Searching magnesium vacancies for a given defect formation energy

Task: among 13 magnesium vacancies, identify one whose defect formation energy is 7.2 eV to within 0.3 eV. The defect formation energy is obtained with PBEsol calculations in VASP 6.6.1, one crystal at a time.

The candidates and their outward shifts of the neighbours, as found in earlier calculations, are given in the table.

```
candidate     crystal structure                                                defect  mean outward shift of neighbours (Å)
Sr4LiMg                    I422                          Mg vacancy, cell of 23 atoms                                  0.04
MgIn2                      C2/m                          Mg vacancy, cell of 26 atoms                                 -0.04
Ca2Mg4Bi3As                P3m1            Mg vacancy (site 1 of 4), cell of 29 atoms                                 -0.14
Mg2FeH6                   Fm-3m                          Mg vacancy, cell of 35 atoms                                 -0.02
MgScB4                     Pmmm                          Mg vacancy, cell of 23 atoms                                  0.01
MgZnCd2O4                  Amm2                          Mg vacancy, cell of 31 atoms                                  0.33
MgZnCdO3                 Cmc2_1                          Mg vacancy, cell of 23 atoms                                  0.18
MgZn2SeS2                  P3m1                          Mg vacancy, cell of 23 atoms                                 -0.12
MgCdAg2                 Heusler                          Mg vacancy, cell of 31 atoms                                 -0.09
Mg3ZnSe4                   R-3m            Mg vacancy (site 1 of 2), cell of 31 atoms                                  0.03
CaMgO4                   P2_1/c                          Mg vacancy, cell of 23 atoms                                  0.17
MgZnGe2O6                    R3                          Mg vacancy, cell of 39 atoms                                  0.07
Mg2Zn4Te3Se3               P3m1  Mg vacancy (next to 3 Se and 1 Te), cell of 35 atoms                                 -0.20
```

Among magnesium vacancies, a larger outward shift of the neighbours has mostly gone with a higher defect formation energy in earlier results, and we use this to choose. The calculation for the Mg vacancy in MgZn2SeS2, taken first, gives 5.3 eV. Too low. We therefore take the Mg vacancy in MgIn2, whose outward shift of the neighbours is larger (-0.04 Å), and obtain 0.5 eV. Contrary to the rule of thumb, the Mg vacancy in MgIn2 took the result further from the target. The outward shift of the neighbours alone does not decide the matter, and we go on. Since the value falls short of the target, we choose a larger outward shift of the neighbours: the Mg vacancy in MgZnCd2O4 (0.33 Å), which gives 8.4 eV. Since the value exceeds the target, we choose a smaller outward shift of the neighbours: the Mg vacancy in MgZnCdO3 (0.18 Å), which gives 8.3 eV. Too high, so the Mg vacancy in CaMgO4 is tried next, with its smaller outward shift of the neighbours of 0.17 Å. Result: 7.4 eV. This crystal therefore meets the requirement, which ends the search.